The share of As replaced by P that brings the density of AlAs (wurtzite) to 2.5 g/cm³ ± 0.1 g/cm³ is sought, using GFN1-xTB in tblite 0.8.0. Calculations can be set up at 0, 12.5, 50, 87.5 and 100 % and at no other settings.

The search begins at 50 %, with a result of 3.1 g/cm³. This is too high, and one run does not show which direction lowers it. A second run at 100 % gives 2.2 g/cm³. The last two runs, joined by a straight line, meet the target at roughly 83 %. The next run is at 87.5 %: 2.5 g/cm³. With this result inside the tolerance, the search ends. It took three runs.